### Searching crystals that contain barium for a wanted elastic constant C13

Goal: find a crystal among 13 crystals that contain barium with an elastic constant C13 of 45.64 GPa ± 3.00 GPa. Each candidate gets its own MACE-MPA-0 run in MACE. The table lists the mean nearest-neighbour distance of each candidate, known from previous calculations.

```
candidate,mean nearest-neighbour distance (Å)
BaSrHf6O12 (R3m),2.14
Ba2Zr3SnO9 (P4/mmm),2.29
BaGeSO2 (P4/mmm),2.33
BaTaPO2 (P4/mmm),2.36
Ba3ZrHf2O9 (P4/mmm),2.28
Ba2ZrHfP4 (P4mm),2.68
Ba2SrRuS6 (R-3),2.60
Ba4BiPO (I4mm),2.89
Ba2Te3 (I4_1md),3.21
BaLiP (P-62m),3.01
Ba4NaBi3O (I4/mcm),2.92
Ba2CrSi2O8 (P4bm),1.80
BaTa2PbO6 (P4/mmm),2.22
```

For crystals that contain barium, previous results show the elastic constant C13 is mostly lower where the mean nearest-neighbour distance is larger. We use this to pick the next candidate. First candidate: Ba4NaBi3O. Its elastic constant C13 comes out at 17.95 GPa. That's too low, so next is a crystal with a smaller mean nearest-neighbour distance: Ba2SrRuS6, at 2.60 Å. It gives 28.33 GPa. The last two results, joined by a straight line, point to a mean nearest-neighbour distance of about 2.07 Å. Among the candidates left, BaSrHf6O12 is nearest, with 2.14 Å, and gives 68.64 GPa. A linear estimate from the two most recent results suggests a mean nearest-neighbour distance of approximately 2.40 Å. The nearest remaining candidate is BaTaPO2, with 2.36 Å, which yields 40.22 GPa. A straight line through the last two results puts the target at a mean nearest-neighbour distance of about 2.32 Å. Among the remaining candidates, BaGeSO2 comes nearest, at 2.33 Å. It gives 45.38 GPa. So this crystal is the one, and no further candidates need checking.